Using PET-OMat-S in UPET 0.3.1, we search for the pressure that gives LaRh3 (R-3m) a volume per atom of 17.414 Å³, within a tolerance of 0.060 Å³. Only the settings 0, 3, 6, 9 and 12 GPa can actually be computed here.

A first run at 0 GPa comes out at 18.406 Å³. We are too high at the moment. Recall that pressure lowers the volume per atom. Following that, we try 3 GPa next, which gives 18.034 Å³. The last two runs, joined by a straight line, point to roughly 8.0 GPa. We take 9 GPa, the nearest option, which gives 17.405 Å³. That is within the tolerance, so the search ends here after three runs.

Here are all of these runs together, in the order in which we did them.

```
pressure (GPa),volume per atom (Å³)
0,18.406
3,18.034
9,17.405
```